Of 13 crystals that contain thallium, one with a density of 11.14 g/cm³, within 0.10 g/cm³, is sought. Each candidate is calculated in turn with vdW-DF-cx in SIESTA. The table gives the known mean atomic mass of each candidate.

\begin{tabular}{lr}
\hline
candidate & mean atomic mass (u) \\
\hline
TlCu2Se2 (I4/mmm) & 97.88 \\
Tl3AsS3 (R3m) & 112.03 \\
Li2TlSe2 (I4/mmm) & 75.24 \\
NaGa2TlTe4 (I422) & 109.65 \\
KAl2TlH8 (Cmmm) & 25.46 \\
TlCuF4 (R-3m) & 57.32 \\
GaTlTe2 (I4/mcm) & 132.33 \\
AlTlSb2 (P-4m2) & 118.72 \\
KAl2TlF8 (Cmmm) & 37.45 \\
GaTlSb2 (P-4m2) & 129.41 \\
TlMo6S8 (R-3) & 69.10 \\
TlPb2 (P6/mmm) & 206.26 \\
Ca2TaTlO6 (P4/mmm) & 56.15 \\
\hline
\end{tabular}

Trend for crystals that contain thallium from earlier results: higher mean atomic mass, mostly higher density. The candidates are chosen accordingly. First, KAl2TlH8. Result: 3.58 g/cm³. Since the last result is too low, the next candidate has a higher mean atomic mass: TlPb2, at 206.26 u, giving 11.11 g/cm³. The target is 11.14 g/cm³, and this crystal meets it. Total: two runs.